This search uses MACE-MPA-0 in MACE to find out at which strain along the line at right angles to a shortest lattice vector under uniaxial stress the film height of Sc2Te2Se (single layer) comes to 6.704 Å, within 0.007 Å. For this, the options are -2.4, -1.2, 0, +1.2 and +2.4 %, with nothing outside that list.

The search opens with a run at 0 %. The result is 6.755 Å. This is too high, and the right direction is not yet known. At -2.4 %, the second run gives 6.818 Å. A linear estimate from the last two runs points to about +1.9 %. The closest setting we can use is +2.4 %, and it gives 6.690 Å. Since the target falls between the results at 0 % and +2.4 %, we try +1.2 %, which lies in between. The result is 6.723 Å. The search ends without a match. The target of 6.704 Å falls between the results for the neighbouring settings +1.2 % and +2.4 %, and both miss the tolerance. +2.4 % comes closest with 6.690 Å. Interpolating linearly puts the target at roughly +1.9 %.